## Screening crystals that contain scandium for a crystal with a given effective electron mass

Suppose we need a crystal with an effective electron mass of 1.3 mₑ, within 0.1 mₑ, from a set of 13 crystals that contain scandium. Calculations with PBEsol in SIESTA are done for one candidate after another. These calculations start from structures previously relaxed with r2SCAN.

Earlier calculations provide the band gap of each candidate, and we list these values here.

```
candidate,band gap (eV)
Lu2YSc3O9 (P3m1),3.33
Ba2YScSe5 (Cmc2_1),1.51
ScInO3 (R3m),2.13
CsScTl2F6 (I4/m),3.98
Sc3InO6 (Pc),3.71
BaSc2ZrO6 (P4/mmm),1.26
ScIn3O6 (Pc),1.82
YSc2Ga2N5 (R3m),0.37
ScInN2 (I4_1/amd),1.47
Y2ScAlO6 (P-6m2),3.06
ScAl2In3N6 (P2/m),0.95
Sc2O3 (Pbcn),3.52
ScTa3O9 (Pnma),2.63
```

Since earlier results for crystals that contain scandium show that a larger band gap mostly goes with a larger effective electron mass, this trend serves as a guide in the search.

For ScTa3O9, the first candidate, the result is 1.0 mₑ. The result is too low. Following the rule of thumb, we pick Sc2O3, which has a larger band gap of 3.52 eV, and obtain 1.4 mₑ. This is the crystal that was sought, so the search ends here.